At which biaxial strain in the (001) plane does the density of MnCdGeO4 (Imma) come to 5.98 g/cm³, within 0.01 g/cm³? This was determined from PBEsol calculations in Quantum ESPRESSO 7.5. The available settings are limited to -1.2, 0, +1.2 and +2.4 %.

The initial run was done at +2.4 % and yields 5.92 g/cm³.

The value so far is too low. Since stretching a crystal usually lowers its density, the next run uses +1.2 %, which gives 5.98 g/cm³.

This falls within the tolerance, so the search is complete after two runs.